Target: a maximum zone-centre phonon frequency without LO shift of 648.5 cm⁻¹, with a tolerance of 4.0 cm⁻¹. Candidates: 9 crystals of space group R3 that contain oxygen. Each is calculated in turn with MACE-MPA-0 in MACE.

The table below gives the known mean atomic mass of every candidate.

| candidate | mean atomic mass (u) |
|---|---|
| TiCd2GeO6 | 44.1 |
| LaAl2GaO6 | 35.9 |
| InCuSn2O6 | 51.2 |
| GaCuSn2O6 | 46.7 |
| MgTeO | 56.0 |
| LaLuScAlO6 | 48.2 |
| Zn3TeO6 | 42.0 |
| AlCuSn2O6 | 42.4 |
| Sc2TiBiO6 | 44.3 |

Earlier results for crystals of space group R3 that contain oxygen point to a trend. A higher mean atomic mass mostly comes with a lower maximum zone-centre phonon frequency without LO shift, so we pick candidates accordingly.

Candidate one: MgTeO. Result: 419.6 cm⁻¹. Because the result is too low, Zn3TeO6 is calculated next. Its mean atomic mass of 42.0 u is lower, and it yields 647.2 cm⁻¹. This crystal meets the target, and the search ends after two runs.